Among 9 crystals of four elements, we look for a mean nearest-neighbour distance of 2.687 Å, within 0.030 Å. One candidate at a time, PET-MAD-S 1.6 calculations in UPET give the mean nearest-neighbour distance.

The following table gives the mean atomic mass, known in advance, for each candidate.

| candidate | structure | mean atomic mass (u) |
|---|---|---|
| ZnCu2GeSe4 | Aem2 | 73 |
| CdCu2SiSe4 | Aem2 | 73 |
| Cs2SnI3Br3 | R3m | 112 |
| HfTiW2Mo2 | Imm2 | 131 |
| Ba2ZrTiSe6 | Pmm2 | 89 |
| Zn2SiSnO6 | R3 | 37 |
| AlBSbN | P3m1 | 43 |
| GeAs2Te2S2 | I-4m2 | 77 |
| Ga2InSbN2 | P3m1 | 67 |

The choice of candidates follows earlier results for crystals of four elements, in which those with a higher mean atomic mass mostly show a larger mean nearest-neighbour distance.

First comes Cs2SnI3Br3, with a result of 3.012 Å. Since the value is too high, we try Ba2ZrTiSe6, which has a lower mean atomic mass (89 u). It gives 2.728 Å. From the last two points, a straight line gave about 86 u for the mean atomic mass at the target. GeAs2Te2S2, with 77 u, was nearest among those left and gave 2.692 Å. That makes this crystal the one we want, and we stop here.